Among 10 crystals that contain manganese, a crystal with a mean nearest-neighbour distance of 2.472 Å, within 0.030 Å, is sought. Candidates are calculated one after the other with PBE in CP2K. Known values of the mean atomic mass are available for every candidate, as listed here.

| candidate | mean atomic mass (u) |
|---|---|
| MnCd (CsCl type) | 83.7 |
| MnTe (rock salt) | 91.3 |
| MnHg (CsCl type) | 127.8 |
| MnCr3GaIn (P4mm) | 65.9 |
| MnCo (CsCl type) | 56.9 |
| Ba2MnSnO6 (P-3m1) | 54.4 |
| Sr2TiMnO6 (P4/mmm) | 37.4 |
| Mn2SeS (C2/m) | 55.2 |
| MnZn (CsCl type) | 60.2 |
| MnFeNiPt (Pmmm) | 91.1 |

The selection is guided by a trend seen in earlier results for crystals that contain manganese: where the mean atomic mass is higher, the mean nearest-neighbour distance is mostly larger as well.

A first calculation was made for MnHg, giving 2.883 Å.

That is too high, so the next candidate should have a lower mean atomic mass: MnFeNiPt, with a mean atomic mass of 91.1 u. It gives 2.638 Å.

From a straight line through the last two points, the target is expected at a mean atomic mass of about 66.2 u. The run was made for MnCr3GaIn, whose mean atomic mass of 65.9 u is closest, giving 2.494 Å.

With this result, the crystal sought is identified, and the search is stopped.